**On the uniaxial strain along y required for a given minimum direct gap of Ga2O3 (corundum)**

The aim is to find the uniaxial strain along y at which the minimum direct gap of Ga2O3 (corundum) equals 3.52 eV, within a tolerance of 0.02 eV. The calculations use r2SCAN in the unnamed plane-wave code. The set of settings at which calculations were possible is limited to -1.41, -1.12, 0 and +2.27 %.

The search begins at 0 %, where the value obtained is 3.81 eV. This value is too high. Since a single run does not indicate in which direction to proceed, a second calculation is made at +2.27 %, which yields 3.51 eV. Since this agrees with the target of 3.52 eV to within the tolerance, the search concludes after two runs.